For HfSnTe2S2 (P3m1), we want the biaxial strain in the (0001) plane at which its in-plane stress equals -0.46 GPa within 0.10 GPa. Runs with PBE+D3(BJ) in VASP settle this. The settings available for the runs were -1, -0.5, +0.5 and +1 %, and no others.

The first run, at +1 %, gives 0.98 GPa.
The value so far is too high. Since more stretching needs more tensile stress, the next setting should lie on the side that corrects this, so we try +0.5 %, which gives 0.49 GPa.
A straight line through the last two runs reaches the target at about -0.47 %. The nearest available setting is -0.5 %, which gives -0.50 GPa.
Since the result now agrees with the target within the tolerance, no further runs are needed.

The table below lists all the runs described above, in the order in which they were made.

```
strain (%),in-plane stress (GPa)
1,0.98
0.5,0.49
-0.5,-0.50
```